Question: which of 13 crystals of space group Cmcm has a minimum direct gap of 5.623 eV, within 0.300 eV? The minimum direct gap is calculated with mBJ in VASP 6.6.1, one candidate at a time. The calculations use structures relaxed beforehand with PBEsol. The table lists the mean atomic mass of all candidates, known beforehand.

```
candidate,mean atomic mass (u)
MgSO4,20
VBiSe4,96
Sb3N5,54
KAgO2,45
BiPO4,51
Ga2O3,37
Ta3N5,77
CuAgS,68
MgHf2O5,58
Al2SiO5,20
TaSbO5,55
MgTeO4,36
MgSeO4,28
```

For crystals of space group Cmcm, earlier results indicate that the minimum direct gap is mostly smaller where the mean atomic mass is higher. The search uses this to decide which candidate to try.

Starting with Ta3N5 gives a minimum direct gap of 2.369 eV. Below the target. A lower mean atomic mass is needed, so BiPO4 comes next, with 51 u. Its result is 5.465 eV. That matches 5.623 eV. Search done after two runs.